# Locating a target band gap among crystals that contain tin

Here the task is to find, among 10 crystals that contain tin, a crystal with a band gap of 2.05 eV, within 0.10 eV. The band gap is calculated in GPAW with r2SCAN, candidate by candidate. Before these calculations, the structures were relaxed with PBEsol.

The following table gives the known mean atomic mass of every candidate.

| candidate | mean atomic mass (u) |
|---|---|
| Si2Ge2SnC (P3m1) | 55.4 |
| SnSiO4 (P2_1) | 35.1 |
| ZnSnO3 (R3c) | 46.4 |
| TaSnC2 (P-4m2) | 80.9 |
| Zn2SiSnO6 (R3) | 37.4 |
| Ni3Sn (Cu3Au type) | 73.7 |
| GeSnO4 (I4_1md) | 42.6 |
| Sn3Te2Se (I4/mmm) | 115.1 |
| SnTeO4 (Cmmm) | 51.7 |
| SiSn (R-3m) | 73.4 |

Previous results for crystals that contain tin show mean atomic mass and band gap mostly moving in opposite directions, those with a higher mean atomic mass having a smaller band gap. This guides the selection.

1. SnSiO4 is taken first, with a result of 3.10 eV.
2. To bring the value down, a crystal with a higher mean atomic mass is needed. Si2Ge2SnC, with 55.4 u, gives 0.00 eV.
3. A straight line through the last two results suggests a mean atomic mass near 42.0 u. GeSnO4, at 42.6 u, is the nearest remaining candidate and yields 1.73 eV.
4. A linear estimate from the last two results places the target near a mean atomic mass of 40.2 u. The closest remaining candidate is Zn2SiSnO6, at 37.4 u, which yields 2.78 eV.

Taken together, the results and the rule that guided the search place the wanted crystal at a mean atomic mass between 37.4 u and 42.6 u. None of the candidates not yet computed falls in this interval, so the search ends without a match. The closest result is that of GeSnO4, at 1.73 eV.